The question addressed is at which strain along [100] under uniaxial stress the volume per atom of TaNbN2 (Amm2) reaches 10.718 Å³, within 0.007 Å³. This is answered by r2SCAN calculations in VASP. Runs are possible at -1, -0.5, 0, +0.5 and +1 % and at no other settings.

A first run was made at -1 %, giving 10.589 Å³. The value obtained so far is too low. Since stretching a crystal usually gives it more volume, the next run is made with -0.5 %, which gives 10.621 Å³. The linear estimate based on the last two runs is about +1.02 %. Since +1 % is the nearest available setting, it was chosen, giving 10.722 Å³. As the target is reached within the tolerance, the search is stopped. Three runs were made in all.